Here we go through 8 crystals that contain calcium, calculating the longitudinal speed of sound of one at a time with r2SCAN in the unnamed code, until one reaches 4.81 km/s within 0.07 km/s. The volume per atom of each candidate is known from previous calculations and is given in the table.

\begin{tabular}{lr}
\hline
candidate & volume per atom (Å³) \\
\hline
CaMgHf2P4 (P4/mmm) & 19.32 \\
Ca6SiBiN2 (Fm-3m) & 22.57 \\
Ca3GeN (Pm-3m) & 22.00 \\
Ca3GeAs (Pm-3m) & 32.74 \\
Ca6SiSnN2 (Fm-3m) & 22.61 \\
CaAl2 (cubic Laves) & 21.21 \\
Ca3VO4 (Pm-3m) & 12.74 \\
Ca3GeP (Pm-3m) & 30.93 \\
\hline
\end{tabular}

For crystals that contain calcium, earlier results suggest that as the volume per atom rises, the longitudinal speed of sound tends to fall. That helps in choosing which candidate to try. Our first choice is CaAl2, with a result of 7.07 km/s. Too high, so we pick a larger volume per atom. For Ca3GeAs, with 32.74 Å³, we get 4.84 km/s. This is the crystal we were after, which ends the search after two runs.